This section determines which biaxial strain in the (11-20) plane brings the in-plane stress of GaP (R-3m) to −1.7 GPa within 0.2 GPa, using MACE-MPA-0+D3(BJ) in MACE 0.3.16. Calculations are available only at -1, -0.5, +0.5 and +1 %.

A first calculation at +0.5 % yields 0.9 GPa. So far the value is too high. It is known that more stretching needs more tensile stress. The next run accordingly used −0.5 % and obtained −0.9 GPa. A straight line through the last two runs reaches the target at about −0.94 %. The nearest available setting is −1 %, which gives −1.7 GPa. This lies within the tolerance, and the search ends after three runs.